We search 13 crystals that contain bismuth for one with a maximum zone-centre phonon frequency without LO shift of 280.29 cm⁻¹, give or take 20.00 cm⁻¹, running MACE-MPA-0 in MACE for one candidate at a time.

The volumes per atom of the candidates come from earlier calculations and are listed below.

```
candidate,structure,volume per atom (Å³)
FeBiSO2,P4mm,16.8
Li4InAg2Bi,R3m,19.1
V2MnCoBi2,R3m,17.8
MnCdBi2,P4/nmm,25.1
Bi2SeO2,I4/mmm,19.1
Au3Bi2PS6,P-3m1,20.6
Ni3CuBi2,P-6m2,16.4
Al2Ga3Bi2P3,R3m,25.5
AlNi3Bi,P-6m2,15.7
CuAgSnBi,P3m1,23.1
TaPb2BiO6,P4/mmm,15.6
La2ScBiO6,Fm-3m,15.4
SrCdFeBi,I4/mmm,27.1
```

Within crystals that contain bismuth, earlier results show that a larger volume per atom mostly means a lower maximum zone-centre phonon frequency without LO shift. The search relies on this rule for these crystals only.

The calculation for Au3Bi2PS6, our first pick, gives 242.32 cm⁻¹.

Too low. We pick Li4InAg2Bi with a smaller volume per atom of 19.1 Å³ and obtain 296.66 cm⁻¹.

The result meets the target of 280.29 cm⁻¹, so this crystal is the answer.